## The mean nearest-neighbour distance of MnAlGe (P4/nmm) versus the thickness of a film with (100) faces, and where it meets the target

Here the goal is a mean nearest-neighbour distance of 2.556 Å for MnAlGe (P4/nmm), within 0.002 Å, and the setting to vary is thickness of a film with (100) faces. All runs use PBE in Quantum ESPRESSO. Runs were only possible at 3.9, 5.8, 7.8 and 9.7 Å, so the answer is limited to those points.

Starting at 5.8 Å, the result is 2.518 Å. The result falls short, but one point can't tell which way to move. At 7.8 Å, the second run gives 2.513 Å. That step went the wrong way, so the next run is at 3.9 Å, on the other side. It gives 2.555 Å. That matches 2.556 Å within tolerance, so the search is done.